The question is at which biaxial strain in the (001) plane the density of HfGeO4 (Cmmm) reaches 7.65 g/cm³, to within 0.02 g/cm³. We answer it by calculation with PBEsol in VASP 6.6.1. The calculations are limited to a fixed set of settings, namely 0, +1, +2 and +3 %, and no values in between are available.

The first run, at 0 %, gives 7.98 g/cm³.

The value so far is too high. Since stretching a crystal usually lowers its density, the next setting should lie on the side this indicates, and so we take +2 %, which gives 7.76 g/cm³.

The straight line through the two most recent results crosses the target close to +3.0 %. So we run at +3 %, the nearest setting, and get 7.65 g/cm³.

This result is within the tolerance, so the search is finished.